Let's find, for AlWS4 (Cmmm), the share of S replaced by Se at which the density is 5.099 g/cm³, allowing 0.080 g/cm³ either way. The calculations are done with SOGGA in VASP. Our options for the calculation are 0, 25, 50, 75 and 100 %. Any answer has to be one of these.

We start at 75 % and get 6.383 g/cm³. Since the value is above the target and one run doesn't show the direction, we add a second run at 100 %, which gives 6.759 g/cm³. The last step moved away from the target, so now we try 50 %, on the opposite side. It gives 6.035 g/cm³. Since the step was in the right direction but too small, 25 % is next, and it gives 5.594 g/cm³. We moved toward the target but fell short. Continuing in the same direction to 0 % gives 5.109 g/cm³. Here the result is inside the tolerance, and the search is done after five runs.